# Finding a crystal with a chosen minimum optical phonon frequency among crystals of three elements

The aim is to find which of 10 crystals of three elements has a minimum optical phonon frequency of 108.3 cm⁻¹ to within 4.0 cm⁻¹. Candidates are taken one at a time and calculated with PBEsol in VASP 6.6.1. We start from results that are already available. Earlier calculations give the following values of bulk modulus for the candidates.

```
candidate         bulk modulus (GPa)
Y5GaN6 (P-6m2)                   137
BaCdPt (P-6m2)                    52
NbWC (P3m1)                      283
GaAl3As4 (P-4m2)                  72
BaNaP (P-62m)                     36
Al4Sb3As (R3m)                    57
Sr2ZnN2 (I4/mmm)                  72
FeNi6Pt (Fm-3m)                  230
TaNbW2 (Pmmm)                    259
PbClF (P4/nmm)                    58
```

Earlier results for crystals of three elements show that those with a higher bulk modulus mostly also have a higher minimum optical phonon frequency. We used this to guide the choice of candidates.

For NbWC, the first candidate, the calculated minimum optical phonon frequency is 167.7 cm⁻¹.

Since the value is too high, the next choice is Y5GaN6, with a lower bulk modulus of 137 GPa. Its result is 13.4 cm⁻¹.

A straight-line estimate through the latest two results gives a bulk modulus of about 227 GPa. Of the candidates not yet calculated, FeNi6Pt lies nearest, at 230 GPa, and yields 109.8 cm⁻¹.

This is the crystal we were looking for, so the search ends here.